Here the goal is a net spin moment per atom of 0.63 μB, to within 0.05 μB, among 13 crystals that contain cobalt. I did the calculations one by one with BLYP in Quantum ESPRESSO. Before these calculations, the geometries had already been relaxed with PBEsol.

The table below lists the density of states near the Fermi level of every candidate, as known from earlier calculations.

| candidate | structure | DOS within 0.2 eV of the Fermi level (states/eV per atom) |
|---|---|---|
| Al3CoNiRh | P4mm | 0.453 |
| ZnCo | P6/mmm | 0.682 |
| FeCo | CsCl type | 0.741 |
| CoRu | CsCl type | 1.765 |
| CoNiBi2O6 | P4mm | 0.395 |
| CoRu | R-3m | 1.333 |
| FeCoCuPd | Pmmm | 0.809 |
| Fe3CoB4 | Pm | 0.704 |
| Co3Cu | P-6m2 | 0.961 |
| Al2CoNi | P4/mmm | 0.573 |
| ScMnCo | Imma | 0.908 |
| GaCo3Ge2 | P6/mmm | 0.857 |
| CoNiSb2O6 | P4mm | 0.420 |

In earlier results for crystals that contain cobalt, the ones with a higher density of states near the Fermi level mostly had a larger net spin moment per atom, which is what I used here.

The first run, on Co3Cu, gives 1.18 μB. With the value too high, the next candidate is Al2CoNi, with a lower density of states near the Fermi level (0.573 states/eV per atom). It yields 0.13 μB. A straight line through the last two results puts the target at a density of states near the Fermi level of about 0.758 states/eV per atom. Of the candidates left, FeCo comes nearest with 0.741 states/eV per atom, and it gives 2.23 μB. Linearly, the last two results point to a density of states near the Fermi level of about 0.613 states/eV per atom. The nearest remaining crystal is ZnCo with 0.682 states/eV per atom. It comes out at 0.61 μB. So this crystal is the answer, after four runs.